Finding the biaxial strain in the (010) plane at which SnPbO3 (Amm2) reaches a target minimum direct gap

We now ask at which biaxial strain in the (010) plane the minimum direct gap of SnPbO3 (Amm2) reaches 2.49 eV, to within 0.04 eV, and we answer this with calculations using r2SCAN+rVV10 in VASP 6.6.1. The crystal structures used here had been relaxed beforehand with PBE. Here the choice is limited: a run can be performed at 0, +0.75, +1.5 and +2.25 %, and at no other setting.

Our first run is made at 0 % and returns 2.60 eV. The first run was made at one end of the range of settings, and its value came out too high. Only settings on one side of it are left to try, so we turn next to +1.5 %, which gives 2.19 eV. The straight line through the two most recent runs crosses the target at about +0.40 %. Taking the closest available setting, +0.75 %, we find 2.40 eV. The neighbouring settings 0 % and +0.75 % give results on either side of the target of 2.49 eV, yet neither falls within the tolerance. The closer of the two is +0.75 %, with 2.40 eV, and a straight line between the two results would reach the target at about +0.41 %.

The table below collects all of the runs just described, listed in the order in which they were carried out.

| strain (%) | minimum direct gap (eV) |
|---|---|
| 0 | 2.60 |
| 1.5 | 2.19 |
| 0.75 | 2.40 |